Which biaxial strain in the (010) plane gives LaYCuO4 (Aem2) the wanted volume per atom

The target is a volume per atom of 12.95 Å³ for LaYCuO4 (Aem2), with a tolerance of 0.04 Å³. The setting varied is biaxial strain in the (010) plane. Each run is a MACE-MPA-0 calculation in MACE. Calculations can be run at -2.4, -1.2, 0, +1.2 and +2.4 % and at no other settings.

The first calculation is done at +1.2 %. It gives 13.51 Å³. The last result was too high. The choice of the next setting follows from the fact that stretching a crystal usually gives it more volume. That setting is −1.2 %. It yields 13.15 Å³. By a straight line through the last two results, the target lies at about −2.5 %. −2.4 % is the nearest setting that can be used. It gives 12.98 Å³. The result meets the target within the tolerance. No further runs are needed.